**Biaxial strain in the (001) plane and the band gap of B3AsN2 (I-4m2)**

Sought here is the biaxial strain in the (001) plane at which B3AsN2 (I-4m2) attains a band gap of 0.619 eV, within 0.030 eV, as calculated with AM05 in SIESTA 5.4.2. All calculations use structures relaxed beforehand with PBEsol. At present, runs can be set up at -1.6, -0.8, 0, +0.8 and +1.6 % only.

The search begins at +0.8 %, which gives 0.788 eV. With the value above the target and only one run so far, a second run at +1.6 % is needed. It yields 0.884 eV. A straight line through the last two runs reaches the target at about -0.61 %. The nearest available setting is -0.8 %, which gives 0.602 eV. This lies within the tolerance, and the search ends here.